Task: find which of 9 sheets that contain niobium has a work function of 5.58 eV, within 0.03 eV. Work function calculated one candidate at a time with PBEsol in SIESTA.

Candidates with their mean nearest-neighbour distance, as calculated before:

```
candidate  mean nearest-neighbour distance (Å)
Nb2PdSe6                                 2.544
HfNbSe4                                  2.624
NbSnSe4                                  2.627
NbVS4                                    2.381
Nb2Se3S                                  2.526
HfNbMoS6                                 2.452
Nb4Se5S3                                 2.516
Nb4Se3S5                                 2.497
NbWTe4                                   2.755
```

Among sheets that contain niobium, those with a larger mean nearest-neighbour distance have mostly had a smaller work function in earlier results, so the search uses mean nearest-neighbour distance as a guide.

The first candidate, NbSnSe4, gives 5.46 eV.

Below target, so smaller mean nearest-neighbour distance next: HfNbSe4, mean nearest-neighbour distance 2.624 Å, gives 5.11 eV.

Away from the target with HfNbSe4, contrary to what mean nearest-neighbour distance suggested. Continuing the search. To bring the result up, HfNbMoS6 is calculated next, with a smaller mean nearest-neighbour distance of 2.452 Å. It gives 5.57 eV.

That meets the target of 5.58 eV, so this crystal is the one looked for. Stopped after three runs.